Calculations with r2SCAN in VASP 6.6.1 are used to search 12 films with (11-20) faces for one whose ionisation energy comes to 6.34 eV, allowing a deviation of 0.10 eV, with one candidate calculated at a time. Structural relaxation had been performed earlier with PBEsol, and the resulting crystal structures were used as they were. For each of the candidates, the band gap is known from previous calculations, as summarised in the table that follows.

```json
[
  {"candidate": "AgBr(11-20)", "crystal structure": "wurtzite", "film": "4.4 Å", "band gap (eV)": 2.5},
  {"candidate": "GeSnTeS(11-20)", "crystal structure": "R3m", "film": "6.2 Å", "band gap (eV)": 0.5},
  {"candidate": "Al2O3(11-20)", "crystal structure": "R-3", "film": "9.6 Å", "band gap (eV)": 4.4},
  {"candidate": "NbSi2C3(11-20)", "crystal structure": "P3m1", "film": "6.3 Å", "band gap (eV)": 0.2},
  {"candidate": "Mg2Zn2SeS3(11-20)", "crystal structure": "P3m1", "film": "9.8 Å", "band gap (eV)": 3.1},
  {"candidate": "Si3Ge2Sn(11-20)", "crystal structure": "P3m1", "film": "8.1 Å, H-capped", "band gap (eV)": 1.4},
  {"candidate": "HgSe(11-20)", "crystal structure": "wurtzite", "film": "10.9 Å", "band gap (eV)": 0.8},
  {"candidate": "GeTe(11-20)", "crystal structure": "R3m", "film": "6.2 Å", "band gap (eV)": 0.6},
  {"candidate": "LiInO2(11-20)", "crystal structure": "R-3m", "film": "6.4 Å", "band gap (eV)": 2.0},
  {"candidate": "SrCuSb(11-20)", "crystal structure": "P6_3/mmc", "film": "8.9 Å", "band gap (eV)": 1.1},
  {"candidate": "Cs2TiPCl(11-20)", "crystal structure": "P-6m2", "film": "6.4 Å", "band gap (eV)": 0.5},
  {"candidate": "MgZnSeS(11-20)", "crystal structure": "R3m", "film": "4.0 Å", "band gap (eV)": 3.2}
]
```

For films with (11-20) faces, earlier results indicate that a larger band gap mostly comes with a higher ionisation energy. This relation is used to direct the search. The first candidate is Cs2TiPCl(11-20), and its ionisation energy is calculated to be 2.94 eV. The result lies below the target, so the next candidate should have a larger band gap. This is MgZnSeS(11-20), whose band gap is 3.2 eV, and it yields 6.34 eV. This crystal is therefore the one that was sought, and the search ends here.